Out of 14 crystals that contain tellurium, which one has a density of 5.1 g/cm³, within 0.1 g/cm³? We calculate density one candidate at a time with PET-OMAD-S in UPET.

What we do know up front is the mean atomic mass of every candidate:

| candidate | structure | mean atomic mass (u) |
|---|---|---|
| Mg4Te2SeS | P4/mmm | 57.93 |
| Hg4Te2SeS | P3m1 | 146.07 |
| ZnGeTe3 | Pm | 104.16 |
| ZrTe | NiAs type | 109.41 |
| ScCuTeS | Pmm2 | 67.04 |
| LiGa2CuTe4 | I-4 | 90.04 |
| Mg4Cd4TeSe3S4 | Imm2 | 64.98 |
| ZnCd2Te2S | Imm2 | 96.24 |
| ZnCdHg2Te4 | Cm | 136.17 |
| CaCu2SiTe4 | I-42m | 88.21 |
| Mg2ZnCd3Te6 | C222 | 101.40 |
| Mg5TeSeS3 | Cm | 42.43 |
| WMoTeO9 | Amm2 | 45.95 |
| AlGaCu2Te4 | I-4 | 91.77 |

Looking at earlier results for crystals that contain tellurium, we see that a higher mean atomic mass usually comes with a higher density. That tells us where to look.

First up is Hg4Te2SeS: 7.9 g/cm³.

Since the result is above the target, we pick CaCu2SiTe4 with its lower mean atomic mass of 88.21 u. That gives 5.1 g/cm³.

That's within the tolerance of the target, so we have found our crystal.